### Tuning the density of states near the Fermi level of Ni2Pd (C2/c) by thickness of a film with (001) faces

Question: at which thickness of a film with (001) faces does the density of states near the Fermi level of Ni2Pd (C2/c) reach 1.683 states/eV per atom, within 0.002 states/eV per atom? Calculations with PBEsol in VASP are used to answer it. Only the following settings can be checked: 4.2, 6.3, 8.4 and 10.5 Å.

A first calculation at 4.2 Å returns 1.899 states/eV per atom.

Run one was made at the end of the range and returned too high a value. That leaves settings on one side only. 6.3 Å comes next and gives 1.842 states/eV per atom.

Since the last step moved toward the target without reaching it, the next run is at 8.4 Å. Result: 1.687 states/eV per atom.

The trend is right but the step was too small, so 10.5 Å was tried next, giving 1.683 states/eV per atom.

That is within tolerance of the target, so the search stops here.